The aim of this series of runs is to find the share of Te replaced by Se at which the lattice parameter b of Sn3Te2S2 (P-1) reaches 6.823 Å, within 0.004 Å. Each run is a PBEsol calculation in VASP. Runs can be carried out at 0, 25, 50, 75 and 100 % and at no other settings.

Starting at 25 %, the value obtained is 6.805 Å.

The result is too low, but one run cannot show which way the setting should change, so the next calculation is done at 75 %. It gives 6.767 Å.

A linear estimate from the last two runs places the target near 1 %, so the next run is made at the nearest available setting, 0 %. It yields 6.826 Å.

That result lies close enough to the target of 6.823 Å, and no further runs were needed.